The question is at which biaxial strain in the (001) plane the volume per atom of Al2Ru (Fddd) reaches 13.58 Å³, within 0.03 Å³. I answer it with PET-MAD-S 1.6 calculations in UPET 0.3.1. The protocol allows runs at -3, -2, -1 and 0 % and at no other settings.

The first run, at 0 %, gives 13.80 Å³.

So far the value is too high. It is known that stretching a crystal usually gives it more volume. I therefore choose −1 % as the next setting and obtain 13.59 Å³.

With this the target is met, and I close the search after two runs.